The pressure at which the volume per atom of Si3GeC2 (C222) reaches 12.823 Å³, within 0.040 Å³, is determined from calculations with PET-OMAD-S in UPET 0.3.1. Runs are possible at 0, 3, 6 and 9 GPa only, and no other settings were considered.

A first run at 0 GPa gives 13.298 Å³. It is known that pressure lowers the volume per atom. With the value so far too high, 6 GPa was therefore calculated next, giving 12.802 Å³. The result therefore agrees with the target of 12.823 Å³ within the tolerance, so no further runs were made. In total, two runs were required. An interpolation between the runs places the exact value of 12.823 Å³ at about 5.75 GPa.